# Searching films with (110) faces for a target electron affinity

We have 13 films with (110) faces and want one whose electron affinity is 3.67 eV, give or take 0.10 eV. The electron affinity is calculated with HSE06@PBE in GPAW 26.7.0, one candidate at a time. All geometries come from an earlier relaxation with LDA.

From previous calculations we know the band gap for every candidate. Here they are:

| candidate | crystal structure | film | band gap (eV) |
|---|---|---|---|
| PbSe(110) | rock salt | 8.7 Å | 1.5 |
| CaO(110) | rock salt | 13.3 Å | 3.7 |
| SrF2(110) | fluorite | 8.0 Å | 7.6 |
| In3SbP2(110) | – | 12 Å, Sb at the surface | 0.9 |
| MgZnO2(110) | P4/mmm | 10.5 Å | 3.2 |
| BP(110) | – | 8 Å, P at the surface | 1.3 |
| Si2N2O(110) | Cmc2_1 | 18.7 Å | 5.3 |
| B5As2P3(110) | – | 8 Å, As at the surface | 1.2 |
| Al2Ga3N5(110) | – | 8 Å, Al at the surface | 2.9 |
| LiSi2N3(110) | Cmc2_1 | 9.1 Å | 5.0 |
| AlN(110) | zinc blende | 13.8 Å | 4.1 |
| ZrO2(110) | I4_1/amd | 7.0 Å | 5.3 |
| ZrSiO4(110) | I4_1/amd | 9.3 Å | 6.5 |

For films with (110) faces, past results suggest that a smaller electron affinity usually comes with a larger band gap. We pick candidates with that in mind.

1. Starting with ZrO2(110), we get an electron affinity of 1.76 eV.
2. To bring the value up to the target, we chose a crystal with a smaller band gap, namely PbSe(110) at 1.5 eV. The result is 3.41 eV.
3. Drawing a straight line through the two latest results, the target should sit at a band gap of roughly 0.9 eV. Among those left, In3SbP2(110) is nearest at 0.9 eV. Its result is 3.61 eV.

This crystal meets the target of 3.67 eV, which completes the search.